Here we ask which of 10 crystals of space group C2/m comes within 0.200 eV of a minimum direct gap of 1.215 eV. Calculations with HSE06 in the unnamed code are run for one candidate after another. From earlier calculations, we already know the mean nearest-neighbour distance of each candidate. The table below lists these values.

```json
[
  {"candidate": "Ca2Ge3O8", "mean nearest-neighbour distance (Å)": 1.934},
  {"candidate": "MgP2O6", "mean nearest-neighbour distance (Å)": 1.573},
  {"candidate": "BaW2S6", "mean nearest-neighbour distance (Å)": 2.411},
  {"candidate": "Ca5SeS4", "mean nearest-neighbour distance (Å)": 2.846},
  {"candidate": "Ba2YTaO6", "mean nearest-neighbour distance (Å)": 2.174},
  {"candidate": "Lu2Si2O7", "mean nearest-neighbour distance (Å)": 1.732},
  {"candidate": "Sn2Te5", "mean nearest-neighbour distance (Å)": 2.852},
  {"candidate": "CdSn5S6", "mean nearest-neighbour distance (Å)": 2.737},
  {"candidate": "Mg6Se5S", "mean nearest-neighbour distance (Å)": 2.674},
  {"candidate": "YS2", "mean nearest-neighbour distance (Å)": 2.505}
]
```

Earlier results for crystals of space group C2/m show that those with a larger mean nearest-neighbour distance mostly have a smaller minimum direct gap. We use this to guide the choice among the candidates.

The first candidate is YS2, and its minimum direct gap comes out at 3.150 eV. The value lies above the target, so we turn to Sn2Te5, whose mean nearest-neighbour distance of 2.852 Å is larger. It comes out at 1.114 eV. With that, this crystal meets the target of 1.215 eV, and no further candidates need checking.